Sought here is the biaxial strain in the (0001) plane at which MoSe2 (P6_3/mmc) attains an in-plane stress of -4.765 GPa, within 0.400 GPa, as calculated with PBE+D3(BJ) in VASP. At present, runs can be set up at -2, -1, +1 and +2 % only.

At +1 %, the first run gives 2.126 GPa.

It is known that more stretching needs more tensile stress. As the current value is too high, the next setting is -2 %, and it gives -4.755 GPa. That is close enough to -4.765 GPa, so the search stops after two runs.